The task is to pick out, from 10 crystals of three elements, one that has a band gap of 1.1 eV within 0.1 eV. We calculate the band gap for a single candidate at a time with HSE03, run in VASP. For these calculations we started from crystal structures that had been relaxed with r2SCAN+D3(BJ). To guide the search, we use the mean atomic mass, which is already known for every candidate and is listed in the following table.

\begin{tabular}{lrr}
\hline
candidate & structure & mean atomic mass (u) \\
\hline
HfTeSe & P2\_1/m & 128.4 \\
Mo2TeSe3 & Imm2 & 92.7 \\
Bi4Te3S3 & R3m & 131.5 \\
ScAlCl6 & R3 & 35.6 \\
GaInSe2 & P-3m1 & 85.6 \\
Bi3SbTe6 & R3m & 151.4 \\
AlB7As8 & Pmm2 & 43.9 \\
SnTeSe & P2\_1/m & 108.4 \\
BiBrO & P4/nmm & 101.6 \\
Ga4SeS3 & Cm & 56.8 \\
\hline
\end{tabular}

To choose among the candidates, we rely on earlier results for crystals of three elements. In those, a higher mean atomic mass has mostly been accompanied by a smaller band gap. A first calculation for Ga4SeS3 gives 2.1 eV. To bring the value down toward the target, we pick a crystal with a higher mean atomic mass, namely Mo2TeSe3 with 92.7 u. It yields 1.1 eV. That is close enough to 1.1 eV, which makes this crystal the one we wanted. We needed two runs to find it.